**Determination of the biaxial strain in the (100) plane that sets the volume per atom of KLaTi2O6 (P4/mmm)**

At which biaxial strain in the (100) plane does the volume per atom of KLaTi2O6 (P4/mmm) come to 12.30 Å³, to within 0.05 Å³? Calculations with PET-OMat-S in UPET 0.3.1 are used to find out. Calculations are available only at the following settings: -1.5, 0, +1.5 and +3 %.

Run 1 at +3 % gives 12.70 Å³.

The last value is too high. Because stretching a crystal usually gives it more volume, the search moves to 0 %. The result there is 12.21 Å³.

Between 0 % and +3 % the result crosses the target, so +1.5 % is chosen next, giving 12.45 Å³.

The target of 12.30 Å³ falls between the results for 0 % and +1.5 %, which are neighbouring settings, but neither result is within the tolerance. No available setting meets the target. The nearest result is 12.21 Å³, from 0 %. A straight line between the two results gives 12.30 Å³ at about +0.6 %.

A complete list of the runs, in order of execution, follows.

| strain (%) | volume per atom (Å³) |
|---|---|
| 3 | 12.70 |
| 0 | 12.21 |
| 1.5 | 12.45 |